Ru2AsS (Pmm2): pressure required for a target Fermi velocity

The question is at which pressure the Fermi velocity of Ru2AsS (Pmm2) reaches 3.566 ×10⁵ m/s, within 0.009 ×10⁵ m/s. Calculations with PBEsol+SOC in VASP answer it. The crystal structures had been relaxed beforehand with LDA. Calculations are available only at 0, 5, 10 and 15 GPa.

The initial run at 15 GPa yields 3.751 ×10⁵ m/s.
The first run, at the extreme end of the available settings, gives a value above the target, so only the settings on one side remain. The next is 5 GPa, which gives 3.681 ×10⁵ m/s.
The target lies further on, and the run at 0 GPa yields 3.571 ×10⁵ m/s.
The search thus ends after three runs, the target of 3.566 ×10⁵ m/s being met within the tolerance.

All runs are collected in the table below, in chronological order.

```
pressure (GPa),mean Fermi velocity (×10⁵ m/s)
15,3.751
5,3.681
0,3.571
```